For MgO (rock salt), the task is to tune the share of Mg replaced by Cd until the Debye temperature is 477.2 K, within 30.0 K. Each setting is calculated with SevenNet-l3i5 in SevenNet. We can run the calculation at 0, 25, 50, 75 and 100 %, but not at settings between these values.

At 0 %, the starting point, the result is 826.8 K. The first run already used the setting at the end of the range, and its value came out too high. Only settings on one side remain, so the next run used 25 %, which gave 596.0 K. The change went the right way but fell short. Moving on to 50 % gives 468.0 K. This result is inside the tolerance, so the search is complete.